To find the pressure at which GaIn3Te4 (I422) has a density of 6.3 g/cm³ (within 0.1 g/cm³), I ran MACE-MPA-0 calculations in MACE. We can run the calculations at 0, 0.5, 1 and 1.5 GPa and at no other setting.

The first run is at 0 GPa and gives 5.9 g/cm³.

So far the value is too low. The next setting follows from the fact that pressure raises the density, which points to 1 GPa. Its result is 6.1 g/cm³.

That moved toward the target without reaching it, so the next run is at 1.5 GPa. It gives 6.3 g/cm³.

This is close enough to 6.3 g/cm³, and the search ends after three runs.